Selecting from crystals that contain tantalum a crystal with a chosen density

Which of 12 crystals that contain tantalum reaches a density of 9.614 g/cm³, within 0.200 g/cm³, is settled by calculation. With PBE in CP2K, the candidates are treated one at a time. What we know in advance is the mean atomic mass of each candidate, shown in the table below.

| candidate | structure | mean atomic mass (u) |
|---|---|---|
| Ba2TiTaO6 | P4/mmm | 59.95 |
| TaN | NiAs type | 97.48 |
| TaGa2Ni | I4/mmm | 94.77 |
| TaRuGe | P4/nmm | 118.22 |
| TaNbN2 | P3m1 | 75.47 |
| TaWGe2 | P4/mmm | 127.51 |
| TaCo2 | cubic Laves | 99.61 |
| ZrTa3Nb2Sn2 | Pmm2 | 132.16 |
| Hf2TaVC2 | Cm | 102.15 |
| Ta2W3 | C2/m | 182.68 |
| Ta3WC4 | C2/m | 96.84 |
| TaO2 | rutile | 70.98 |

Earlier results for crystals that contain tantalum show that those with a higher mean atomic mass mostly have a higher density. This guides the choice of the next candidate.

The search starts with Ta2W3. Its density is 18.138 g/cm³.

Too high. Following the rule of thumb, we choose TaGa2Ni, whose mean atomic mass of 94.77 u is lower, and find 10.449 g/cm³.

A straight line through the last two results puts the target at a mean atomic mass of about 85.22 u. Of the remaining candidates, TaNbN2 comes nearest, at 75.47 u, and it gives 9.493 g/cm³.

Its result lies within the tolerance of the target, so this is the crystal sought, found after three runs.